I want the minimum direct gap of Sn2P2O7 (P2_1/c) to come to 3.24 eV, within 0.01 eV, and I search for the biaxial strain in the (001) plane that achieves this with PBEsol calculations in Quantum ESPRESSO 7.5. Runs are available at -1.5, 0, +1.5 and +3 % and at no other setting.

I start at +3 % and get 3.51 eV.

Too high on the first run, at a setting that cannot be pushed further: so the remaining candidates all lie on one side. The next run uses 0 % and gives 3.33 eV.

Drawing a straight line through the last two results, I expect the target near −1.5 %. I run the closest available setting, −1.5 %, and get 3.24 eV.

That is within the tolerance, which ends the search.